Among 11 films with (11-20) faces that contain tellurium, a crystal with an ionisation energy of 5.503 eV, within 0.040 eV, was sought. The ionisation energy was calculated for one candidate at a time with HSE06 in the unnamed code.

Values of the band gap from earlier calculations are collected below for all candidates.

```
candidate           crystal structure    film  band gap (eV)
Zn2BeTeSe2(11-20)                P3m1   9.9 Å           2.86
Mg2CdHgTe4(11-20)                P3m1  11.4 Å           2.13
Zn4CdTeSe4(11-20)                 R3m   4.1 Å           3.23
ZnTe(11-20)                    P6_422  11.4 Å           1.19
Sc6TeO12(11-20)                   R-3   9.2 Å           4.66
GaBiTeO6(11-20)                  P312   7.8 Å           3.49
Mg2Zn3TeSe4(11-20)                R3m   6.2 Å           3.05
Zn2Cd3Te3S2(11-20)                R3m   8.5 Å           2.35
ZnInAsTe(11-20)                   R3m   6.4 Å           1.41
Pb5Te3Se2(11-20)                 R-3m   8.9 Å           1.48
MgTe(11-20)                 NiAs type  10.5 Å           1.83
```

Within films with (11-20) faces that contain tellurium, earlier results link a larger band gap to a higher ionisation energy in most cases. The candidates were chosen on this basis. The search starts with MgTe(11-20), which gives 5.832 eV. The value lies above the target. ZnInAsTe(11-20), whose band gap is smaller at 1.41 eV, was calculated next and gives 5.495 eV. The result matches the target of 5.503 eV within the tolerance, so this is the crystal sought.